### Identifying a crystal with a target volume per atom among crystals of space group I4/mcm

Which of 10 crystals of space group I4/mcm has a volume per atom of 14.200 Å³, within 0.600 Å³? We calculated the volume per atom with AM05 in SIESTA, one candidate at a time. The following table gives the known mean atomic mass of each candidate.

```
candidate	mean atomic mass (u)
ZnSnO3	46.4
LaAlO3	42.8
CaSnO3	41.4
Cd2Au	140.6
Mo5Si3	70.5
AuPb2	203.8
V5SiB2	38.1
ZnPbTe2	131.9
Li2Au	70.3
BaZrO3	55.3
```

Among crystals of space group I4/mcm, a higher mean atomic mass has mostly been found together with a larger volume per atom in earlier results, and the selection of candidates was guided accordingly.

The calculation for Li2Au, taken first, gives 17.459 Å³. With the value above the target, the search moved to CaSnO3, a crystal with a lower mean atomic mass (41.4 u), which gives 12.830 Å³. A straight line through the two most recent results meets the target at a mean atomic mass near 50.0 u. The nearest remaining candidate, ZnSnO3 with 46.4 u, gives 11.948 Å³. The outcome for ZnSnO3 does not follow the rule of thumb, suggesting that the mean atomic mass accounts for only part of the variation. With the value below the target, the search moved to BaZrO3, a crystal with a higher mean atomic mass (55.3 u), which gives 14.748 Å³. The result lies within the tolerance, and this crystal is therefore the one sought.